# A target Debye temperature among crystals that contain gallium

The search looks among 12 crystals that contain gallium for one with a Debye temperature of 246 K, within 10 K. Each candidate is calculated in turn with PET-OMat-S in UPET.

For each candidate, the mean nearest-neighbour distance was calculated earlier. These values appear below.

```json
[
  {"candidate": "Ga2In2SbP3", "structure": "Amm2", "mean nearest-neighbour distance (Å)": 2.50},
  {"candidate": "Al2Ga2InN5", "structure": "R3m", "mean nearest-neighbour distance (Å)": 1.95},
  {"candidate": "AlGaIn2Se4S2", "structure": "P1", "mean nearest-neighbour distance (Å)": 2.51},
  {"candidate": "Ga3As2N", "structure": "P3m1", "mean nearest-neighbour distance (Å)": 2.23},
  {"candidate": "AlGaSbN", "structure": "Pmm2", "mean nearest-neighbour distance (Å)": 2.15},
  {"candidate": "Ga3InBBi5", "structure": "R3m", "mean nearest-neighbour distance (Å)": 2.70},
  {"candidate": "YGaInP3", "structure": "C2/m", "mean nearest-neighbour distance (Å)": 2.67},
  {"candidate": "Ga8P3N5", "structure": "P3m1", "mean nearest-neighbour distance (Å)": 2.07},
  {"candidate": "AlGaIn2O6", "structure": "P-6m2", "mean nearest-neighbour distance (Å)": 1.98},
  {"candidate": "Ga3In3SbAs2P3", "structure": "Pm", "mean nearest-neighbour distance (Å)": 2.51},
  {"candidate": "AlGaIn2Sb2As2", "structure": "Pmm2", "mean nearest-neighbour distance (Å)": 2.62},
  {"candidate": "Ga2In2Sb3As", "structure": "Pmm2", "mean nearest-neighbour distance (Å)": 2.69}
]
```

Earlier results for crystals that contain gallium suggest a rule. A larger mean nearest-neighbour distance mostly comes with a lower Debye temperature. Candidates were chosen with this in mind.

1. The search starts with Ga2In2Sb3As. The result is 216 K.
2. This is too low. A crystal with a smaller mean nearest-neighbour distance is next. This is AlGaIn2Sb2As2, with a mean nearest-neighbour distance of 2.62 Å. It gives 242 K.

This is the crystal that was looked for. No further crystals were checked.